# Finding the biaxial strain in the (010) plane at which RuSbAs (Pmn2_1) has the wanted density

Using PET-OMat-S in UPET 0.3.1, we search for the biaxial strain in the (010) plane that brings the density of RuSbAs (Pmn2_1) to 8.36 g/cm³, accepting any result within 0.02 g/cm³. The setup allows runs at -2, -1, 0, +1 and +2 % only, and nothing in between.

Our first calculation was done at 0 %. It gives 8.47 g/cm³. Our current value was too high. Physics helps here: stretching a crystal usually lowers its density. That fixes the side of the next setting, +2 %, and the run there gave 8.25 g/cm³. From a linear estimate through the last two points, the target lies near +1.0 %. We ran the closest available setting, +1 %, and obtained 8.36 g/cm³. This lies close enough to the target value of 8.36 g/cm³, so no further runs are needed.